GeO2 (rutile): setting the shear modulus by share of Ge replaced by Si

This brief seeks the share of Ge replaced by Si that brings the shear modulus of GeO2 (rutile) to 214 GPa within 4 GPa, using PBEsol in VASP. No settings other than 0, 25, 50, 75 and 100 % are available for calculation.

The first run, at 25 %, gives 147 GPa.

This is too low, and one run does not show which way to move, so a second run is made at 75 %. It gives 186 GPa.

The last step helped but did not reach the target. The next run, at 100 %, gives 212 GPa.

That meets the target of 214 GPa within the tolerance, and the search stops after three runs.

The table below gives every run, in chronological order.

| share replaced (%) | shear modulus (GPa) |
|---|---|
| 25 | 147 |
| 75 | 186 |
| 100 | 212 |